A target minimum direct gap among crystals that contain germanium

Among 10 crystals that contain germanium, which has a minimum direct gap of 5.320 eV? We accept a deviation of 0.200 eV. The minimum direct gap comes from r2SCAN calculations in GPAW 26.7.0, one candidate at a time. The formation energy of every candidate is known from earlier calculations. The table lists them.

| candidate | structure | formation energy (eV/atom) |
|---|---|---|
| Cu2GeTeS2 | Imm2 | -0.3184 |
| Ge2SnN4 | Pm | 0.0185 |
| BaGaGeH | P3m1 | -0.5920 |
| SiGeO4 | Cc | -2.2924 |
| Si3GeO8 | P-4m2 | -2.5611 |
| HfGeTe4 | Cmc2_1 | -0.5412 |
| CsGeI3 | R3m | -1.0957 |
| BaGe2O5 | P-1 | -2.1543 |
| MgGeO3 | R-3c | -2.1152 |
| Sc2HfGeO7 | Cm | -3.2104 |

A guide for crystals that contain germanium: when the formation energy is higher, the minimum direct gap is mostly smaller. Earlier results show this.

1. The first calculation, for HfGeTe4, gives a minimum direct gap of 0.698 eV.
2. Since the value is too low, the next candidate has a lower formation energy. That is Sc2HfGeO7, with -3.2104 eV/atom. Its result is 5.158 eV.

That matches the target of 5.320 eV. The search ends here.